Calculations with HISS, carried out in the unnamed code, are used to find the share of Mo replaced by Sr at which Mo (bcc) has a lattice parameter a of 3.130 Å, to within 0.002 Å. At settings other than 0, 1.85, 3.12 and 6.25 %, no runs could be done.

At 1.85 %, the first calculation yields 3.140 Å. The value lies above the target. To establish the direction of change, a further run is made at 6.25 %, which yields 3.164 Å. By a linear estimate based on the last two runs, the target lies at about 0.0 %. The next run is therefore at 0 %, with the result 3.130 Å. With this value the tolerance is met, and the search is complete.